**Which biaxial strain in the (0001) plane brings Cr2WMoN4 (P3m1) to the target density?**

At which biaxial strain in the (0001) plane does the density of Cr2WMoN4 (P3m1) come to 10.212 g/cm³, within 0.030 g/cm³? We answer this with PET-OMat-S calculations in UPET 0.3.1. Calculations are only available at the following settings: -3.6, -2.4, -1.2 and 0 %.

The starting point is 0 %, with a result of 9.821 g/cm³. With the value too low at this point, the physics helps: stretching a crystal usually lowers its density. Following that, the next setting is −2.4 %, which gave 10.200 g/cm³. With that, the result is within the tolerance and the search is done.